The task is to find which of 10 crystals that contain copper has an elastic constant C13 of 46 GPa, within 3 GPa. The elastic constant C13 is calculated for one candidate at a time with PET-MAD-S 1.6 in UPET 0.3.1. The candidates and their volume per atom, as obtained in earlier calculations, are as follows.

```
candidate   structure  volume per atom (Å³)
MgV3Cu3Pd        P4mm                  13.6
LiIn2Cu3        P-3m1                  18.0
MgCu2PbTe4        I-4                  31.0
NbCu2Ir        P4/mmm                  14.1
CuScO2           R-3m                  12.7
Al3CuPt          P3m1                  15.4
YHfCu2Si4        P4mm                  16.4
CsTiCuN2        P-4m2                  17.8
LuCuPF            R3m                  15.1
Nb2CuAuSi4      P-4m2                  14.8
```

In earlier work on crystals that contain copper, crystals with a larger volume per atom have mostly shown a lower elastic constant C13. The next candidate is chosen with this in mind. The search began with Nb2CuAuSi4. Its elastic constant C13 came out as 86 GPa. As the value is too high, the search moved to a larger volume per atom, choosing LiIn2Cu3 (18.0 Å³). The calculation gave 48 GPa. The result matches the target of 46 GPa, so this is the crystal that was looked for. The search took two runs.